## Search of crystals of space group Cmcm for a given minimum direct gap

Which of 11 crystals of space group Cmcm has a minimum direct gap of 7.6 eV, within 0.2 eV? The minimum direct gap is calculated with HSE06@PBE in GPAW 26.7.0, one candidate at a time. Geometries come from a prior relaxation with r2SCAN.

The candidates, with their known mean atomic mass:

```
candidate	mean atomic mass (u)
CaSeO4	31
CaSO4	23
CdSO4	35
SrHfO3	63
Al2O3	20
CaHf2O5	60
Al2SiO5	20
NaSbO3	39
BaZr2SnO6	53
CaTeO4	39
MgSO4	20
```

The choice is guided by earlier results for crystals of space group Cmcm: where the mean atomic mass is higher, the minimum direct gap is mostly smaller.

CaSeO4 comes first and gives 6.4 eV. The result is too low, so Al2SiO5 follows, with a lower mean atomic mass of 20 u. It yields 7.7 eV. With the result inside the tolerance of the target, this crystal is the one sought. The search took two runs.